**Debye temperature across crystals of space group P3m1: a search for a target value**

The target is a Debye temperature of 548 K, with a tolerance of 20 K. We compute candidates from 11 crystals of space group P3m1 one after the other, using PET-MAD-S 1.6 in UPET.

Each candidate comes with a known mean atomic mass, as listed here:

\begin{tabular}{lr}
\hline
candidate & mean atomic mass (u) \\
\hline
Cd3HgTe2S2 & 107 \\
Cd8Te4SeS3 & 99 \\
Ge2SnTe2Se & 100 \\
GaInSb2 & 107 \\
Si11Ge & 32 \\
HfTiNbN3 & 60 \\
GePb3C2 & 120 \\
AlInSbP & 74 \\
Si3Ge2PbC2 & 58 \\
BeHgS2 & 68 \\
AlInSbN & 69 \\
\hline
\end{tabular}

Among crystals of space group P3m1, a higher mean atomic mass has mostly gone together with a lower Debye temperature in earlier results, and the search makes use of this.

1. Candidate one is Cd8Te4SeS3, which yields 163 K.
2. Since the result is too low, we go to a lower mean atomic mass: Si11Ge, at 32 u, gives 556 K.

The result lies within the tolerance. We take this crystal as the answer and end the search.